Candidates: 12 crystals that contain calcium. Target shear modulus 26 GPa ± 3 GPa. One calculation per candidate, SevenNet-0, SevenNet 0.13.0. From earlier calculations, mean nearest-neighbour distance is already available for each candidate:

```
candidate	mean nearest-neighbour distance (Å)
Ca3InO (Pm-3m)	2.64
CaLaAlO4 (I4mm)	2.06
CaMgTe4 (P2_1/c)	2.87
Ca2VMnO6 (P4/mmm)	2.04
Ca3In2P4 (Pnnm)	2.69
Ca2TiRuO6 (Fm-3m)	2.11
CaTiO3 (cubic perovskite)	2.11
Ca3PF3 (Pm-3m)	2.67
Ca4Li5Al3 (P2/m)	3.03
CaAgAs (P6_3/mmc)	2.81
Ca4OF6 (P4_2/nmc)	2.31
Ca2SnPbO6 (P4/mmm)	2.22
```

For crystals that contain calcium, earlier results give a trend: where the mean nearest-neighbour distance is larger, the shear modulus is mostly lower. The choice of candidates follows this.

First candidate: Ca3PF3. Shear modulus: 31 GPa. Above target, so larger mean nearest-neighbour distance next: Ca3In2P4, mean nearest-neighbour distance 2.69 Å, gives 24 GPa. This is the crystal sought. Search closed.